For Nb2BiSbS4 (P-3m1), we vary the biaxial strain in the (0001) plane until the density matches 6.203 g/cm³ within 0.010 g/cm³. All runs use PBE in CP2K. The available settings are limited to -1, -0.5, 0, +0.5 and +1 %.

A first run at 0 % gives a value of 6.101 g/cm³.

So far the result is too low. From physics, stretching a crystal usually lowers its density. This points to -0.5 %, and the run gives 6.152 g/cm³.

A straight line through the last two runs reaches the target at about -1.00 %. The nearest available setting is -1 %, which gives 6.205 g/cm³.

This value is within the tolerance, which ends the search.